This entry searches 13 crystals that contain silicon for one with an effective hole mass of 2.025 mₑ, within 0.060 mₑ. Each candidate is calculated in turn with PBE in CP2K. The crystal structures were relaxed with LDA before these calculations. For each candidate, the band gap is known from earlier calculations:

| candidate | structure | band gap (eV) |
|---|---|---|
| HfSiGeSnO8 | I-4m2 | 2.55 |
| SnSiO4 | I4_1md | 2.51 |
| Si4SnC5 | R3m | 1.19 |
| TiSi3O8 | R3m | 4.31 |
| Hf3TiSi2C6 | P31m | 0.62 |
| Si5SnC6 | P3m1 | 0.74 |
| Si2N2O | Cmc2_1 | 5.16 |
| Os4Si3Ge | R3 | 0.49 |
| SiGeSn2O8 | Cmm2 | 1.71 |
| TiSi2O6 | C222 | 4.35 |
| Zr3Si5C8 | P-4 | 0.35 |
| HfSi4GeN8 | R3m | 1.58 |
| HfTiSiGeO8 | I-4m2 | 2.96 |

In earlier results for crystals that contain silicon, the ones with a larger band gap mostly had a larger effective hole mass as well. This serves as a guide for the search.

Starting with HfSi4GeN8, the calculation gives 0.683 mₑ. To bring the value up, a crystal with a larger band gap is needed. Si2N2O, with a band gap of 5.16 eV, gives 2.388 mₑ. From a straight line through the last two points, the target corresponds to a band gap of roughly 4.40 eV. Among the remaining crystals, TiSi2O6 with 4.35 eV comes closest. It gives 2.020 mₑ. With 2.020 mₑ, TiSi2O6 meets the target of 2.025 mₑ, after three runs.